## A target surface energy among films that contain tin

Which of 14 films that contain tin has a surface energy of 0.202 J/m², within 0.050 J/m²? The surface energy is calculated with PBE in the unnamed code for one candidate at a time.

Values of the mean nearest-neighbour distance for all candidates are available from earlier calculations and appear below.

```
candidate	crystal structure	film	mean nearest-neighbour distance (Å)
Na6ZnSn2(010)	C2/m	5.5 Å	2.881
MgSnO3(11-20)	R-3	8.0 Å	2.023
Si3Ge3Sn2C2(010)	Cm	7.5 Å	2.093
HfSnO4(010)	Cmmm	3.5 Å	2.055
CuAuSn2(11-20)	P-6m2	10.8 Å	2.649
LaNi2SiSn(100)	I4mm	8.5 Å	2.436
GeSnSb2Te5(010)	Cm	9.3 Å	2.883
Si3SnC2(11-20)	P3m1	7.0 Å	1.957
CuAuSn8(100)	C222	10.0 Å	2.736
Sn4PbTe2S3(11-20)	R3m	8.6 Å	2.767
PtSn3Te8(10-10)	P-3m1	11.1 Å	2.875
GeSnO4(001)	P2_1/c	7.7 Å	1.866
SnPbSeS(11-20)	R3m	6.4 Å	2.655
AuSn(10-10)	NiAs type	15.3 Å	2.844
```

The choice is guided by earlier results for films that contain tin: in these, a larger mean nearest-neighbour distance mostly comes with a lower surface energy.

The first candidate is Si3Ge3Sn2C2(010), and its surface energy comes out as 0.726 J/m². Next, because the value is too high, comes LaNi2SiSn(100), whose mean nearest-neighbour distance of 2.436 Å is larger. Its result is 1.137 J/m². Against expectation, LaNi2SiSn(100) led away from the target, so factors besides the mean nearest-neighbour distance matter. The search continues nonetheless. With the result above the target, Na6ZnSn2(010) is chosen for its larger mean nearest-neighbour distance of 2.881 Å. It gives 0.283 J/m². With the result above the target, GeSnSb2Te5(010) is chosen for its larger mean nearest-neighbour distance of 2.883 Å. It gives 0.173 J/m². Since this is within the tolerance of the target value, this crystal is the one that was looked for, found after four runs.